Runs with r2SCAN in the unnamed code search for the pressure that brings the density of AlN (wurtzite) to 3.57 g/cm³, within 0.02 g/cm³. Runs are possible only at -2, -1, 0, 0.9, 4.5, 9, 15, 22.5 and 30 GPa.

Run one: 0 GPa, giving 3.27 g/cm³.

Because pressure raises the density, a value that is too low calls for a move toward 0.9 GPa. There the result is 3.29 g/cm³.

Drawing a straight line through the last two results puts the target at about 13.50 GPa. The run at 15 GPa, the nearest setting, gives 3.49 g/cm³.

The last two results, joined by a straight line, point to about 20.64 GPa. At 22.5 GPa, the closest setting, the value is 3.58 g/cm³.

Close enough to 3.57 g/cm³. The search stops after four runs.

All runs described above are listed below in the order they were made.

```json
[
  {"pressure (GPa)": 0, "density (g/cm³)": 3.27},
  {"pressure (GPa)": 0.9, "density (g/cm³)": 3.29},
  {"pressure (GPa)": 15, "density (g/cm³)": 3.49},
  {"pressure (GPa)": 22.5, "density (g/cm³)": 3.58}
]
```